Searching crystals of space group I-4m2 for a target band gap

We search 8 crystals of space group I-4m2 for a band gap of 1.910 eV, allowing 0.040 eV. One candidate at a time is calculated with PBE0 in PySCF. The crystal structures had been relaxed with r2SCAN before these calculations.

Each candidate comes with its mean atomic mass, which is already known:

| candidate | mean atomic mass (u) |
|---|---|
| Ga3As2P | 65.00 |
| Al3As2P | 43.63 |
| In3As2P | 87.55 |
| Al2InSb3 | 89.01 |
| Al2GaSb3 | 81.49 |
| Al3Sb2As | 66.56 |
| Al2BSb3 | 71.68 |
| Sc2GeTe4 | 96.13 |

Earlier results hold a useful trend for crystals of space group I-4m2. Their band gaps mostly fall as their mean atomic masses rise, so a higher mean atomic mass points to a smaller band gap, and this guides the choice.

We start with Al3Sb2As and obtain 2.268 eV. Above the target: the next choice is Al2GaSb3, with a higher mean atomic mass of 81.49 u, giving 1.904 eV. This crystal is the one sought, and the search ends.